**Step by step: screening crystals of the CsCl type that contain silver for their density**

Which of 10 crystals of the CsCl type that contain silver has a density of 8.5 g/cm³, within 0.2 g/cm³? We calculate the density with PBEsol in VASP, one candidate at a time. Here is the mean atomic mass of each candidate, known before the search begins.

| candidate | mean atomic mass (u) |
|---|---|
| TlAg | 156.1 |
| MnAg | 81.4 |
| TiAg | 77.9 |
| InAg | 111.3 |
| ZrAg | 99.5 |
| CaAg | 74.0 |
| MgAg | 66.1 |
| AgRu | 104.5 |
| AgCl | 71.7 |
| CoAg | 83.4 |

Among crystals of the CsCl type that contain silver, earlier results show that the density is mostly higher when the mean atomic mass is higher. This guides our choice of candidate.

First up is MgAg, for which we obtain 6.2 g/cm³. The result is below the target. Following the rule of thumb, we move to a higher mean atomic mass and choose ZrAg (99.5 u), which gives 8.5 g/cm³. We are now close enough to the target of 8.5 g/cm³, and this crystal is the one we wanted.